**Screening of crystals that contain germanium for a specified volume per atom**

Among 10 crystals that contain germanium, a crystal with a volume per atom of 30.44 Å³, within 0.70 Å³, was sought by calculating the volume per atom of one candidate after another with rev-vdW-DF2 in CP2K 2026.2. The table below gives the known mean atomic mass of every candidate.

```
candidate         structure  mean atomic mass (u)
CsGeBr3    cubic perovskite                 89.05
ScGeSbTe4               R3m                107.11
GeS               rock salt                 52.34
BaGeH4               P4/nmm                 35.67
SiGe3                  P3m1                 61.49
BaAlGe                P-6m2                 78.98
GeSe                   R-3m                 75.80
Ge2Sb2Te5             P-3m1                114.09
ZrW3Si4Ge                Cm                 91.97
Si3Ge3N8                P-6                 29.59
```

Among crystals that contain germanium, a higher mean atomic mass has in earlier results mostly gone with a larger volume per atom, which served as a guide in choosing the next candidate.

Starting with BaAlGe, the calculation gives a volume per atom of 28.63 Å³. Too low a value calls for a higher mean atomic mass, so ZrW3Si4Ge, with 91.97 u, follows and gives 15.23 Å³. The result for ZrW3Si4Ge moved away from the target, contrary to the rule of thumb, which shows that the mean atomic mass is not the only factor. Since the value falls short of the target, the next candidate is Ge2Sb2Te5, whose mean atomic mass is higher at 114.09 u. Its result is 31.17 Å³. Drawing a straight line through the last two points suggests a mean atomic mass of roughly 113.08 u, and ScGeSbTe4, at 107.11 u, is the closest candidate left. Its value is 30.86 Å³. Its result meets the target of 30.44 Å³ within the tolerance, which identifies it as the crystal sought.